Goal: the pressure where AlGaPN (P3m1)'s density comes to 3.89 g/cm³, within 0.01 g/cm³. Calculations are done with PBEsol in VASP. We can run the calculation at 0, 1.5, 3 and 6 GPa only.

The calculation at 0 GPa comes first. It gives 3.79 g/cm³.

The value so far is too low. We know that pressure raises the density. So the next setting is 1.5 GPa. It gives 3.84 g/cm³.

From the last two runs, a straight line puts the target at about 3.0 GPa. The nearest setting is 3 GPa. There we get 3.89 g/cm³.

That is close enough. The search took three runs.

For reference, the table below shows each run in turn.

| pressure (GPa) | density (g/cm³) |
|---|---|
| 0 | 3.79 |
| 1.5 | 3.84 |
| 3 | 3.89 |